We want the biaxial strain in the (001) plane at which the minimum direct gap of Si3GeSn2N8 (Pm) reaches 1.97 eV, within 0.01 eV. PBE+D3 calculations in SIESTA answer this. PBEsol provides the relaxed structures. The calculations here start from them. We can run the calculation only at -3, -2, -1 and 0 %.

At 0 % the calculation gives 2.07 eV. The first run used a setting at one end of the range and gave a value that is too high. Only settings on one side remain. The next run therefore uses −1 %, which gives 2.05 eV. We are closer but not there. So we continue to −3 % and get 1.96 eV. The search ends here. −3 % gives 1.96 eV, which meets the target of 1.97 eV. Between the runs, exactly 1.97 eV lies at about −2.78 %.